It is to be determined which of 11 crystals of space group P2/c that contain oxygen reaches a formation energy of −3.412 eV/atom, with a tolerance of 0.060 eV/atom. The calculations are run one candidate at a time in the unnamed plane-wave code, with PBE.

Values of volume per atom, known for each candidate from previous calculations, are summarised in the following table.

| candidate | volume per atom (Å³) |
|---|---|
| ZnSnO3 | 11.69 |
| ZrSiO4 | 11.51 |
| MgWO4 | 11.29 |
| ScNbO4 | 11.89 |
| LuTaO4 | 12.72 |
| ZrHfO4 | 14.45 |
| TaInO4 | 12.48 |
| YTaO4 | 12.58 |
| ScTaO4 | 11.91 |
| HfSnO4 | 14.30 |
| MnMoO4 | 11.45 |

For crystals of space group P2/c that contain oxygen, earlier results indicate that the formation energy is mostly lower when the volume per atom is larger. This trend was applied when selecting candidates. ScNbO4 is calculated first, and its formation energy comes out as −3.076 eV/atom. The value lies above the target, and a candidate with a larger volume per atom is taken: TaInO4 (12.48 Å³), which gives −2.336 eV/atom. Against the rule of thumb, TaInO4 led further from the target, which shows that more than the volume per atom matters. The search is continued nonetheless. With the result above the target, HfSnO4 is calculated next, as its volume per atom of 14.30 Å³ is larger. This yields −2.500 eV/atom. Too high a value is found, so the search moves to a larger volume per atom. For ZrHfO4, with 14.45 Å³, −3.439 eV/atom is obtained. The search is complete at this point. The crystal sought is this one, found after four runs.